# Selecting crystals of three elements by volume per atom

Target: a volume per atom of 17.971 Å³ (within 0.700 Å³) among 8 crystals of three elements. Candidates are calculated one at a time with PET-OMAD-S using UPET. For every candidate the mean atomic mass is available beforehand:

\begin{tabular}{lrr}
\hline
candidate & structure & mean atomic mass (u) \\
\hline
TiSi3C4 & Cm & 22.5 \\
Nb2AsP & Pmm2 & 72.9 \\
ZnCd2Te3 & Imm2 & 112.2 \\
Ba3CdF8 & Pm-3m & 56.4 \\
Sn4Sb3As & Pm-3m & 114.4 \\
Na3AsSe4 & I-43m & 57.5 \\
In2B3As5 & Imm2 & 63.7 \\
ZrTi3N4 & Imma & 36.4 \\
\hline
\end{tabular}

Earlier results for crystals of three elements show that those with a higher mean atomic mass mostly have a larger volume per atom. This trend guides the choice of candidates, and it applies only to crystals of three elements. The first candidate is Na3AsSe4, with a volume per atom of 24.231 Å³. The next candidate, ZrTi3N4, has a lower mean atomic mass of 36.4 u and gives 10.001 Å³. By linear estimate from the last two results, the target lies near a mean atomic mass of 48.2 u. The closest remaining candidate, Ba3CdF8 at 56.4 u, gives 17.671 Å³. With this result the crystal meets the target of 17.971 Å³, after three runs in all.